Which of these 9 crystals that contain germanium has an effective hole mass of 2.159 mₑ, within 0.080 mₑ? I answered this with PBE calculations in the unnamed plane-wave code, one candidate after another. The band gap of each candidate is known from earlier calculations:

```
candidate      structure  band gap (eV)
ZrHfGe2O8             Cm          3.400
Si3Ge               P3m1          0.426
CaMgGe      half-Heusler          0.711
Mg3CdGe4O8            Pm          1.392
SiGe2Sn3C6            Cm          1.177
Sc2GeSnTe5            Cm          0.470
MgGeN2            Pna2_1          2.613
Si2GeSnO8             Pm          2.017
GeSnO3               R32          0.660
```

In earlier results for crystals that contain germanium, the band gap and the effective hole mass mostly rise together, with a larger band gap usually meaning a larger effective hole mass. This guides my choice. The first run, on SiGe2Sn3C6, gives 0.322 mₑ. To bring the value up I go to a larger band gap: ZrHfGe2O8 at 3.400 eV gives 3.412 mₑ. Going by a straight line through the last two results, the target lies near a band gap of 2.499 eV. The closest remaining candidate is MgGeN2, at 2.613 eV, which gives 0.564 mₑ. The search did not reach 2.159 mₑ. Based on what I have computed and on the rule behind the search, the band gap should be somewhere between 2.613 eV and 3.400 eV. None of the untested candidates lies in that range. My closest result is 3.412 mₑ, which I obtained for ZrHfGe2O8.